I looked for the thickness of a film with (001) faces at which KNaTe (Pnma) has an electron affinity of 1.694 eV, allowing 0.020 eV either way, and used PBE in GPAW for every run. Runs can be done at 4.7, 9.4, 14.1 and 18.7 Å and at no other setting.

The first run, at 4.7 Å, gave 1.324 eV. My first run used a setting at one end of the available range, and its value was already too low. That left only the settings on one side, so I ran 14.1 Å next, which gave 1.742 eV.

Since the target falls between the runs at 4.7 Å and 14.1 Å, I chose 9.4 Å, between the two. It gave 1.685 eV. Since this lies within the tolerance, no further runs were needed. The search took three runs in total.